At which share of Zn replaced by Hg does the shear modulus of ZnS (zinc blende) reach 27.7 GPa, within 0.9 GPa? Calculations with PBEsol in VASP answer this. Only the settings 0, 25, 50, 75 and 100 % are available for a run, and the search stays within them.

Starting at 50 %, we find 23.3 GPa. This is too low, and a single run does not show which way to go. A second run at 0 % gives 34.5 GPa.

The last two runs, joined by a straight line, point to about 30 %. At 25 %, the nearest available setting, we find 27.5 GPa. The result falls within the tolerance, which completes the search.

All runs from the steps above appear in the table below, in the sequence in which they take place.

| share replaced (%) | shear modulus (GPa) |
|---|---|
| 50 | 23.3 |
| 0 | 34.5 |
| 25 | 27.5 |